The task is to find, among 8 crystals of space group R3 that contain arsenic, a crystal with a minimum optical phonon frequency of 46.41 cm⁻¹ within 2.00 cm⁻¹. We calculate one candidate after another with PET-OMat-S, using UPET.

Earlier calculations supply the bulk modulus for all candidates, and I list them here.

| candidate | bulk modulus (GPa) |
|---|---|
| V3Al3As8 | 49.2 |
| Cr2BiAsO6 | 118.5 |
| AlGa5Sb3As3 | 49.1 |
| Li2TaAsO6 | 151.9 |
| SrFeSnAsO6 | 77.9 |
| AlGa2As3 | 61.6 |
| SrMnFeAsO6 | 94.3 |
| In8AsN7 | 98.3 |

Earlier results show a trend for crystals of space group R3 that contain arsenic. When their bulk modulus is higher, their minimum optical phonon frequency is mostly higher as well, so I let this guide the choice.

Our first calculation treats Li2TaAsO6 and gives a minimum optical phonon frequency of 183.04 cm⁻¹. Because the result is too high, we move to a lower bulk modulus and choose V3Al3As8 (49.2 GPa). Its result is 49.50 cm⁻¹. With the result above the target, we turn to a lower bulk modulus. The candidate AlGa5Sb3As3 has a bulk modulus of 49.1 GPa and gives 46.19 cm⁻¹. The search stops here, after three runs, because this crystal meets the target closely enough.